Screening crystals of three elements by effective hole mass

We look for a crystal among 14 crystals of three elements with an effective hole mass of 0.832 mₑ, to within 0.080 mₑ. Each candidate is calculated separately, using PBEsol in FLEUR. The crystal structures were relaxed beforehand with PBE, a different method from the one used for these values. For each candidate, the minimum direct gap is already available from earlier calculations. The values are as follows.

```
candidate                  minimum direct gap (eV)
Sr4Sb2O (I4/mmm)                             1.082
LiPbI3 (cubic perovskite)                    1.344
Al3InO6 (R3)                                 3.500
TiSiO4 (Cmmm)                                1.026
HfNiSi (half-Heusler)                        1.129
Ba3CdF8 (Pm-3m)                              4.601
Sc3GaN4 (R-3m)                               1.528
Tl3I2Br (P-6m2)                              1.896
LiBeBi (P4/nmm)                              0.455
RbLuO2 (R-3m)                                3.194
KNaCl2 (P-3m1)                               4.755
Ca3Al2N4 (C2/c)                              2.478
Ca2PbCl6 (P-3m1)                             4.045
NaLuO2 (R-3m)                                3.457
```

Among crystals of three elements, a larger minimum direct gap has mostly gone with a larger effective hole mass in earlier results, and the search uses this to choose the next candidate.

Our first calculation, for Ba3CdF8, gives an effective hole mass of 3.341 mₑ. Since the value is too high, we pick LiBeBi, whose minimum direct gap is smaller at 0.455 eV. The calculation gives 0.157 mₑ. Fitting a straight line to the last two results places the target at a minimum direct gap of about 1.334 eV. LiPbI3, at 1.344 eV, is the closest of those left, and its result is 0.136 mₑ. Here the rule of thumb fails: the result for LiPbI3 lies further from the target. The minimum direct gap is only part of the picture, and the search continues. Since the value is too low, we pick Ca3Al2N4, whose minimum direct gap is larger at 2.478 eV. The calculation gives 0.778 mₑ. Its result is within the tolerance, so the search stops here with this crystal as the answer.